The aim here is to find the strain along [1-100] under uniaxial stress that gives NiS (NiAs type) a mean nearest-neighbour distance of 2.291 Å, within 0.002 Å. All runs use LDA, in VASP. The available runs are limited to -2.4, -1.6, -0.8 and 0 %.

The search starts at 0 %. This gives 2.323 Å. The result so far is too high. Since stretching a crystal usually moves its atoms apart, the next setting is −0.8 %. It gives 2.312 Å. A straight line through the last two runs reaches the target at about −2.33 %. The nearest setting available is −2.4 %. It gives 2.291 Å. This is within the tolerance. The search ends here.